Tuning the density of CoNiSiGe (Pm) through the biaxial strain in the (001) plane

At which biaxial strain in the (001) plane does the density of CoNiSiGe (Pm) reach 7.63 g/cm³, to within 0.01 g/cm³? Calculations with LDA in VASP answer the question. The available runs cover -1, 0, +1 and +2 % and nothing in between.

We start at 0 % and obtain 7.56 g/cm³.
It is known that stretching a crystal usually lowers its density. With the current value too low, the search moves to −1 % and obtains 7.63 g/cm³.
That meets the target: at −1 %, the value is 7.63 g/cm³, after two runs in all.